Using PBE in ABINIT, we calculate the band gap of 10 crystals that contain chlorine one after the other until one of them comes within 0.200 eV of 2.718 eV.

The table below gives the formation energy for each candidate, taken from earlier calculations.

| candidate | structure | formation energy (eV/atom) |
|---|---|---|
| Li4AgCl5 | I4/mmm | -1.5620 |
| Cs5ICl4 | P4/mmm | -1.8432 |
| LaBe2N2Cl | P-6m2 | -0.7912 |
| YBe2N2Cl | P-6m2 | -0.9676 |
| CsCoCl3 | P6_3/mmc | -1.2419 |
| K2WBr3Cl3 | Fmm2 | -1.2251 |
| K2SnCl6 | P2_1/c | -1.5120 |
| Na3I2Cl | P-3m1 | -1.5138 |
| CsRbSr2Cl6 | Amm2 | -2.3415 |
| ZnHgBiCl | P3m1 | -0.2081 |

In crystals that contain chlorine, as earlier results show, the band gap mostly decreases as the formation energy becomes higher. This served as our guide in the search. First we calculate CsRbSr2Cl6 and obtain 5.170 eV. Since the value is too high, the next choice is Na3I2Cl, with a higher formation energy of -1.5138 eV/atom. Its result is 3.268 eV. A linear estimate from the last two results gives a formation energy of about -1.2745 eV/atom. The closest remaining candidate is CsCoCl3, at -1.2419 eV/atom. It gives 0.000 eV. The next candidate is chosen with a straight line through the last two results, which meets the target at a formation energy of about -1.4680 eV/atom. This is closest to K2SnCl6 (-1.5120 eV/atom), which gives 2.827 eV. This is within the tolerance of the target value, so this crystal is the one we wanted and no further candidates need to be checked.